Our target is a mean nearest-neighbour distance of 2.193 Å for HfTa2NbN4 (Cmmm), within 0.001 Å, and the setting to vary is the pressure. Each run is a PET-MAD-S 1.6 calculation in UPET 0.3.1. The calculations can only be run at a fixed set of settings, however: 0, 1.5, 3, 4.5 and 6 GPa.

A first calculation at 0 GPa comes out at 2.208 Å. At this point the value is too high. It is well established that pressure usually brings the atoms closer together, so 3 GPa is the sensible next step. It gives 2.200 Å.

On a straight line through the last two points, the target falls at about 5.6 GPa. The closest setting we can use is 6 GPa, and it yields 2.193 Å. Close enough to the target of 2.193 Å, that result ends the search.

The table below lists every calculation described above, in the order in which it was carried out.

```
pressure (GPa)  mean nearest-neighbour distance (Å)
0                                             2.208
3                                             2.200
6                                             2.193
```